**Search for the biaxial strain in the (100) plane that gives BiI (C2/m) a target band gap**

The question is at which biaxial strain in the (100) plane the band gap of BiI (C2/m) reaches 1.034 eV, within 0.010 eV. Calculations with r2SCAN+D3(BJ) in GPAW answer it. Runs are possible only at the following settings: -0.5, 0, +0.5 and +1 %.

At 0 %, the first run gives 0.969 eV.

The value falls short of the target. One result does not fix the direction. A second run at -0.5 % yields 1.031 eV.

This lies within the tolerance. The search ends after two runs.